The question for this entry: which of 10 crystals of three elements has an effective hole mass of 1.6 mₑ, within 0.1 mₑ? We calculate the effective hole mass with rVV10 in VASP 6.6.1, one candidate at a time. Earlier calculations give the band gap for each candidate, as listed below.

```
candidate         structure  band gap (eV)
W4Te7Se                P3m1           0.49
WMo3S8                P-6m2           0.83
LiNO3                   R3m           2.31
MgGeO2               P4/nmm           1.49
YAl3N4                P-43m           2.27
TeH6C8                 P2_1           1.88
W4Te5Se3                 Cm           0.81
TlPbI3     cubic perovskite           1.28
ZrPtS4                 C2/m           0.38
W4Te5S3                  Cm           0.68
```

A useful guide for crystals of three elements: in earlier results, a larger band gap mostly came with a larger effective hole mass. We choose candidates with this in mind.

1. For TeH6C8, the first candidate, the effective hole mass is 2.9 mₑ.
2. To bring the value down we choose a smaller band gap: W4Te5S3 has 0.68 eV and gives 1.5 mₑ.

That meets the target of 1.6 mₑ within the tolerance, and the search stops here.